**Pressure required for a target mean nearest-neighbour distance in Hg2TeO3 (Pma2)**

This section determines the pressure for which Hg2TeO3 (Pma2) has a mean nearest-neighbour distance of 2.005 Å, with a tolerance of 0.001 Å. The calculations were done with VASP 6.6.1 at the r2SCAN+D3(BJ) level. Calculations are available only at the following settings: 0, 0.5, 1, 1.5 and 2 GPa.

The search starts at 0 GPa, with a result of 1.988 Å.
The first run used a setting at one end of the range, and its result was too low. Only settings on one side of it remain, so 0.5 GPa is run next. It gives 1.993 Å.
A linear estimate from the last two points puts the target near 1.70 GPa. The run at 1.5 GPa, the closest available setting, gives 2.005 Å.
This is within the tolerance, and the search ends.